In2AsP (R3m): in-plane stress as a function of biaxial strain in the (0001) plane

A search was made for the biaxial strain in the (0001) plane that brought the in-plane stress of In2AsP (R3m) to 1.16 GPa, within 0.30 GPa, using calculations with PBEsol in GPAW 26.7.0. No settings other than -2, -1, +1 and +2 % could be used for the runs.

At -2 %, the initial calculation yielded -2.72 GPa. The current value was too low, and because more stretching needs more tensile stress, the search turned to the side this implied. At -1 % the result was -1.31 GPa. A linear estimate put the target at approximately +0.8 %. The closest setting that could be used was +1 %, where the result was 1.21 GPa. This met the target of 1.16 GPa within the tolerance, and no further runs were made.